Strain along [11-20] under uniaxial stress needed for a chosen uniaxial stress in NbB2 (P6/mmm)

Which strain along [11-20] under uniaxial stress brings the uniaxial stress of NbB2 (P6/mmm) to 7.089 GPa? We accept results within 1.000 GPa. Each run is done with the unnamed code at the PBEsol level. The list of possible settings is fixed: -2, -1, +1 and +2 %. Runs at other settings are not possible.

At -2 %, the first calculation gives -11.161 GPa. The last result is too low. The relevant physics is that more stretching needs more tensile stress. -1 % lies on the side this suggests. Its result is -5.437 GPa.

Drawing a straight line through the last two results gives about +1.2 %. The next run is at +1 %, the nearest option. The result is 5.268 GPa. Not far enough yet. Continuing in the same direction, we try +2 %. This gives 10.238 GPa. None of the available settings hits the target of 7.089 GPa. It sits between the results for the adjacent settings +1 % and +2 %. Both are outside the tolerance. Of the two, +1 % is closer, with 5.268 GPa. Linear interpolation reaches the target at about +1.4 %.